The task is to find which of 10 crystals of space group P3m1 that contain selenium has a maximum zone-centre phonon frequency without LO shift of 305 cm⁻¹, within 3 cm⁻¹. The maximum zone-centre phonon frequency without LO shift is calculated for one candidate at a time with PET-MAD-S 1.6+D3(BJ) in UPET.

Candidates and their known mean atomic masses:

| candidate | mean atomic mass (u) |
|---|---|
| In4SeS3 | 79.30 |
| Ga8Te2Se3S3 | 71.63 |
| W2Mo2TeSe7 | 103.33 |
| Hg3SeS2 | 124.14 |
| TiSnSe4 | 80.41 |
| Al4Se3S | 47.11 |
| HfSnSe3S | 94.36 |
| Ga4TeSe3 | 80.43 |
| Cd6SeS5 | 76.14 |
| Ca2Zn2SeS3 | 48.26 |

In earlier results for crystals of space group P3m1 that contain selenium, mean atomic mass and maximum zone-centre phonon frequency without LO shift mostly change in opposite directions. Candidates are chosen accordingly.

1. HfSnSe3S is calculated first and gives 295 cm⁻¹.
2. Since the value is below the target, Ga4TeSe3 is chosen next for its lower mean atomic mass of 80.43 u. It yields 304 cm⁻¹.

The result matches the target, which identifies this crystal as the one sought and ends the search.